The task is to find the pressure at which the band gap of HCl (I4mm) reaches 4.908 eV, within 0.006 eV. We answer this with LDA calculations in GPAW with local orbitals. We did not relax the structures with the same method: that step was done with r2SCAN+D3(BJ). Calculations are available only at the following settings: 0, 1, 2, 3 and 4 GPa.

A first run at 3 GPa yields 4.993 eV. This is above the target, and one run does not show which way to go, so a second run is made at 4 GPa. It gives 5.035 eV. Fitting a straight line to the last two runs places the target at about 1.0 GPa. We take 1 GPa, the nearest available setting, which yields 4.911 eV. That is close enough to 4.908 eV to fall within the tolerance, and the search stops after three runs.